The task is to find the pressure that brings the lattice parameter a of FeCoNi6B4 (Amm2) to 4.118 Å. A deviation of up to 0.003 Å is accepted. We use PBEsol in VASP. The calculations can be done at 0, 4, 8 and 12 GPa only.

At 0 GPa, the first run yields 4.182 Å. The current result is too high. Because pressure usually shortens the lattice parameters, the search turned to 8 GPa, which gave 4.138 Å. By a linear estimate from the last two runs, the target lies near 11.6 GPa. The closest setting is 12 GPa. Its result is 4.118 Å. This matches the target within the tolerance, so the search ends after three runs.